Calculations with LDA in VASP are used to find, among 10 crystals of space group Pc that contain oxygen, one whose mean nearest-neighbour distance equals 1.8594 Å within 0.0100 Å. One candidate is calculated at a time.

For every candidate, the mean atomic mass is available in advance, as shown here.

```
candidate,mean atomic mass (u)
SnSiO4,35
ZrHfO4,56
HfTiO4,48
HfGeO4,53
SiGeO4,27
ZrTiO4,34
ScTaO4,48
SrCaZnWO6,47
LuTaO4,70
TaAlO4,45
```

Earlier results for crystals of space group Pc that contain oxygen show that those with a higher mean atomic mass mostly have a larger mean nearest-neighbour distance. This guides the choice of the next candidate.

The first calculation, for HfTiO4, yields 1.8997 Å.

The value is above the target. Next comes a crystal with a lower mean atomic mass: TaAlO4, at 45 u. Its result is 1.8565 Å.

This crystal is the one that was sought, and the search ends here.